Task: find which of 10 crystals of space group I4/mmm has a band gap of 4.70 eV, within 0.20 eV. The band gap is calculated for one candidate at a time with r2SCAN+rVV10 in VASP 6.6.1. Relaxation of the structures had been done separately with PBE+D3(BJ). The known mean atomic mass of each candidate is listed below.

\begin{tabular}{lr}
\hline
candidate & mean atomic mass (u) \\
\hline
CrN & 33 \\
PdAs2 & 85 \\
Ca3Ga2Cl2O5 & 34 \\
GeF4 & 30 \\
Li4I2O & 43 \\
SnF4 & 39 \\
Ti5AlI2 & 65 \\
LaI2 & 131 \\
PbF4 & 57 \\
WGe2 & 110 \\
\hline
\end{tabular}

In earlier results for crystals of space group I4/mmm, mean atomic masses and band gaps mostly moved in opposite directions: a higher mean atomic mass, a smaller band gap. This trend guides the selection here.

PbF4 is calculated first and gives 2.46 eV. The result is too low. CrN, with a lower mean atomic mass (33 u), follows and gives 0.00 eV. Against the rule of thumb, the result for CrN increased the distance to the target. Mean atomic mass does not account for everything, so further candidates are calculated. Since the result is below target, GeF4 is chosen for its lower mean atomic mass of 30 u. It gives 4.54 eV. That matches the target of 4.70 eV, so this crystal is the one sought. The search is complete after three runs.